Which crystal should we pick? The candidates are 9 crystals of space group P4mm. The goal is an effective electron mass of 0.465 mₑ, within 0.010 mₑ. We compute the effective electron mass of each candidate separately, with r2SCAN in GPAW 26.7.0.

The table below lists the band gap for each candidate. These values come from earlier calculations.

| candidate | band gap (eV) |
|---|---|
| NaSn2BiO6 | 2.080 |
| YScIn2N4 | 1.012 |
| Ba2TiSnO6 | 3.068 |
| BaCa2AsP | 2.079 |
| Rb2Cu2TeSe | 0.820 |
| ScAl2InN4 | 1.007 |
| K2Cu2TeSe | 0.937 |
| NaPb2BiO6 | 0.641 |
| Na2Cu2TeSe | 0.724 |

For crystals of space group P4mm, past results show a trend. When the band gap is larger, the effective electron mass is mostly larger as well. We let this guide the search.

The first candidate is NaPb2BiO6. Its effective electron mass comes out at 0.298 mₑ.

With the result below the target, the search moved to NaSn2BiO6, whose band gap is larger at 2.080 eV, and obtained 0.299 mₑ.

To bring the value up, the next candidate has a larger band gap: Ba2TiSnO6 (3.068 eV). The result is 0.545 mₑ.

So far, nothing fits. Our rule, applied to the results, narrows the band gap to the range from 2.080 eV to 3.068 eV. We have no untried crystal in that range. The best we found was Ba2TiSnO6, at 0.545 mₑ.